## Searching films with (110) faces for a wanted electron affinity

We looked for a crystal among 15 films with (110) faces whose electron affinity is 4.24 eV, within 0.10 eV, calculating one candidate at a time using PBE+D3(BJ) in CP2K 2026.2. The crystal structures were relaxed beforehand with PBEsol, a different method from the one used for the values here. The band gap of each candidate is known from earlier calculations and listed below.

```
candidate      crystal structure    film  band gap (eV)
MgSiN2(110)                I-42d   9.8 Å            2.6
LiAgTe(110)         half-Heusler   9.2 Å            1.2
NaF(110)               rock salt   9.8 Å            4.9
GaCuSe2(110)               I-42d   7.9 Å            1.2
LiZnN(110)          half-Heusler   5.2 Å            0.7
ZnSe2(110)                  Pa-3   6.6 Å            0.8
GaP(110)             zinc blende   5.8 Å            0.4
BaSrBiCl(110)             P4/mmm   6.6 Å            0.8
MgS(110)               rock salt   7.3 Å            1.7
AlCuSe2(110)               I-42d   3.9 Å            2.5
AgGaS2(110)                I-42d  10.0 Å            1.7
GaInP2(110)               Pmn2_1   7.1 Å            1.0
Rb4HCl3(110)              P4/mmm  16.1 Å            3.1
MgO(110)               rock salt  16.4 Å            2.1
BAs(110)             zinc blende  16.9 Å            0.3
```

Among films with (110) faces, a larger band gap has mostly gone with a smaller electron affinity in earlier results, and the search uses this.

1. The search begins with BAs(110), which gives 4.69 eV.
2. That is too high, so a crystal with a larger band gap comes next: ZnSe2(110), with a band gap of 0.8 eV. It gives 4.27 eV.

The search is finished: this is the crystal that was sought, found after two runs.